You vary the biaxial strain in the (0001) plane for Si3C (R3m) until its density comes to 2.73 g/cm³ within 0.01 g/cm³. The calculations run in SIESTA with PBEsol. For this task, you pick your runs from -2.4, -1.2, 0, +1.2 and +2.4 % and from nothing else.

Run one uses -1.2 % and returns 2.82 g/cm³. The current value is too high. From physics we know that stretching a crystal usually lowers its density, so 0 % is the sensible next choice. It yields 2.77 g/cm³. A straight line through the last two runs reaches the target at about +1.0 %. The nearest available setting is +1.2 %, which gives 2.73 g/cm³. This lies within the tolerance, so the search stops.